A value of the pressure is sought for which Ga2O3 (R-3c) has a longitudinal speed of sound of 7.338 km/s, within 0.030 km/s. The longitudinal speed of sound is calculated with PBEsol using VASP. The available settings are restricted to 0, 3, 6 and 12 GPa.

At 6 GPa, a value of 7.619 km/s is obtained. Too high a value is obtained, and with one run alone the direction cannot be judged. A second run at 3 GPa gives 7.487 km/s. The last two runs, joined by a straight line, put the target at roughly -0.4 GPa. The run is made at 0 GPa, the nearest available setting, and gives 7.348 km/s. With this result inside the tolerance, the search is complete after three runs.